We look for the strain along [1-100] under uniaxial stress that gives SiC (P3m1) a density of 3.19 g/cm³, to within 0.01 g/cm³. Each run is a PBEsol calculation in VASP. We may pick from -2, -1, 0, +1 and +2 %. No other setting can be run.

First try: -1 %. This gives 3.24 g/cm³. Our value is too high. Because stretching a crystal usually lowers its density, the search moves toward 0 %. That run gives 3.22 g/cm³.

Still short of the target. Going further, to +2 %, gives 3.17 g/cm³. Draw a straight line through the last two results. It hits the target at about +1.2 %. We run the nearest setting, +1 %, and get 3.19 g/cm³. The result matches 3.19 g/cm³ within the tolerance. We stop here.